Here we have 9 crystals that contain gallium, and we want the one whose lattice thermal conductivity at 300 K is 36.32 W/(m K), within 3.00 W/(m K). We'll compute lattice thermal conductivity at 300 K candidate by candidate with PET-OMat-S in UPET.

We start from the mean atomic mass of each candidate, which is already known:

| candidate | mean atomic mass (u) |
|---|---|
| AlGa2As3 (I-4m2) | 65 |
| GaAl3N4 (P3m1) | 26 |
| AlGa2As2P (P3m1) | 58 |
| AlGa7N8 (P3m1) | 39 |
| Ga3SbP2 (I-4m2) | 65 |
| GaAl3N4 (P6_3mc) | 26 |
| GaIn2P3 (I-4m2) | 65 |
| GaAl3As4 (P3m1) | 56 |
| Al2Ga3Sb5 (Imm2) | 87 |

So to pick the next candidate, we lean on what earlier results show for crystals that contain gallium: those with a higher mean atomic mass mostly have a lower lattice thermal conductivity at 300 K. We start with GaAl3N4 (P3m1), and its lattice thermal conductivity at 300 K comes out at 136.17 W/(m K). Since the result is above the target, we pick AlGa2As3 with its higher mean atomic mass of 65 u. That gives 27.11 W/(m K). Too low. Next is AlGa2As2P, whose mean atomic mass is lower at 58 u, and it gives 28.76 W/(m K). This is too low. A crystal with a lower mean atomic mass is next. This is GaAl3As4, with a mean atomic mass of 56 u. It gives 36.64 W/(m K). This one meets the target of 36.32 W/(m K) within the tolerance, which makes it the crystal we were after.